Out of 13 crystals that contain selenium, which one has a band gap of 1.79 eV, to within 0.08 eV? I calculated the candidates one by one with PBEsol in GPAW. The formation energy values below come from earlier calculations, one for each candidate.

```
candidate           formation energy (eV/atom)
Mn2CuSbSe4 (Cm)                          -0.17
Y2CdSe4 (spinel)                         -1.51
WSnSeS3 (Ima2)                           -0.44
Ga2TeSe2 (P1)                            -0.46
Sn4Pb2Se3S3 (P2/m)                       -0.47
Ba2YInSe5 (Cmc2_1)                       -1.65
Cd2SeS (R3m)                             -0.60
SiSnSe (P4/nmm)                          -0.01
Zn2Cd2Te3Se (P3m1)                       -0.40
Mg3SeS2 (P31m)                           -1.36
Li3TaTe2Se2 (Cmm2)                       -0.78
Cd4TeSeS2 (Pmmm)                         -0.40
Zn2HgTe2Se (I-4m2)                       -0.37
```

To choose the next candidate, it helps that for crystals that contain selenium a higher formation energy has mostly gone with a smaller band gap in earlier results.

Starting with WSnSeS3, the calculated band gap is 0.00 eV.

Since the result is too low, I moved to a crystal with a lower formation energy, namely Mg3SeS2 (-1.36 eV/atom), which gives 3.00 eV.

This is too high. Going to a higher formation energy leads to Li3TaTe2Se2, at -0.78 eV/atom, which gives 1.97 eV.

From a straight line through the two most recent results, the target should sit at a formation energy of about -0.68 eV/atom. The best match left is Cd2SeS at -0.60 eV/atom, giving 0.60 eV.

To sum up the four runs: the results and the search rule point to a formation energy somewhere between -0.78 eV/atom and -0.60 eV/atom for the crystal we want. Looking through the candidates not yet tried, none has a formation energy in that interval. The best result so far remains 1.97 eV, for Li3TaTe2Se2.